### Tuning the density of GaAlN2 (P3m1) by biaxial strain in the (0001) plane

I look for the biaxial strain in the (0001) plane that gives GaAlN2 (P3m1) a density of 4.75 g/cm³, within 0.02 g/cm³. Method: PBEsol, run in VASP. Runs are possible at -3, -1.5, 0, +1.5 and +3 % only.

Starting point -3 %. Result: 4.97 g/cm³. Current result: too high. Because stretching a crystal usually lowers its density, the next setting is 0 %. It gives 4.74 g/cm³.

This result is within the tolerance, so no further runs are needed. Interpolating between runs, I expect exactly 4.75 g/cm³ at about -0.13 %.